## The biaxial strain in the (11-20) plane at which CdSe (wurtzite) reaches a target strain normal to the plane

At which biaxial strain in the (11-20) plane does the strain normal to the plane of CdSe (wurtzite) come to -0.94 %, within 0.20 %? We determine this with PBEsol in VASP. The available settings are -1.6, -0.8, +0.8 and +1.6 %, and no others.

At +1.6 %, the first run yields -1.73 %.

The value so far is too low. Since a crystal that is stretched in a plane usually gets thinner across it, the next run moves to -0.8 %, which gives 0.92 %.

A straight line through the two latest results crosses the target near +0.88 %. We therefore calculate at +0.8 %, the nearest setting, and get -0.89 %.

This is close enough to the target of -0.94 %, which ends the search after three runs.